At what pressure does Ta2CrN3 (P-62m) attain a volume per atom of 10.37 Å³, to within 0.02 Å³? Calculations with PBEsol in VASP are used to answer this. Calculations are available only at the following settings: 0, 3, 6, 9 and 12 GPa.

The search begins at 0 GPa, where the result is 10.62 Å³. So far the value is too high. It is known that pressure lowers the volume per atom. The search therefore moves to 3 GPa, and the result is 10.52 Å³. The direction of the last step was correct, but its size was insufficient. At 9 GPa, further along, the result is 10.34 Å³. Since the target falls between the values obtained at 3 GPa and 9 GPa, an intermediate setting, 6 GPa, is chosen next. This yields 10.43 Å³. The settings 6 GPa and 9 GPa are neighbours, and the target of 10.37 Å³ lies between their results, but neither result is within the tolerance. The closer of the two is 9 GPa, with 10.34 Å³. A linear interpolation between them reaches the target at about 8.0 GPa.